The aim is to find, among 12 films with (100) faces, a crystal whose ionisation energy equals 6.17 eV to within 0.10 eV. Candidates are evaluated successively by PW91 calculations with VASP. All calculations were performed on structures previously relaxed at the PBEsol level. The band gap of each candidate, known from earlier calculations, is listed below.

\begin{tabular}{lrrr}
\hline
candidate & crystal structure & film & band gap (eV) \\
\hline
ZrO2(100) & Pca2\_1 & 7.9 Å & 3.7 \\
Si3C(100) & Pmn2\_1 & 10.0 Å & 0.5 \\
HfTiO4(100) & I-4m2 & 3.9 Å & 3.7 \\
Sc2O3(100) & C2/m & 5.6 Å & 3.8 \\
Sc2AlN3(100) & Cmc2\_1 & 5.3 Å & 0.8 \\
SiO2(100) & P4\_12\_12 & 7.6 Å & 5.5 \\
TiO2(100) & rutile & 4.6 Å & 3.3 \\
LiAlBr4(100) & Cmmm & 8.4 Å & 1.5 \\
SnO2(100) & rutile & 9.5 Å & 1.7 \\
SnSiO4(100) & P-42\_1m & 8.9 Å & 2.0 \\
ZrHfO4(100) & P2\_1 & 10.1 Å & 3.4 \\
MgHg2SeS2(100) & I-4m2 & 4.2 Å & 1.5 \\
\hline
\end{tabular}

The choice of the next candidate is informed by earlier results for films with (100) faces, in which the ionisation energy tends to be higher where the band gap is larger.

The search starts with Si3C(100), which gives 4.89 eV. With the result too low, SnO2(100) is selected for its larger band gap (1.7 eV). Its calculated value is 8.15 eV. A linear estimate places the target at a band gap of about 1.0 eV. Among the candidates still available, Sc2AlN3(100) (0.8 eV) lies nearest and returns 2.89 eV. The result being too low, the search proceeds to LiAlBr4(100), whose band gap of 1.5 eV is larger. It returns 6.18 eV. With this result, the desired crystal has been found after four runs in total.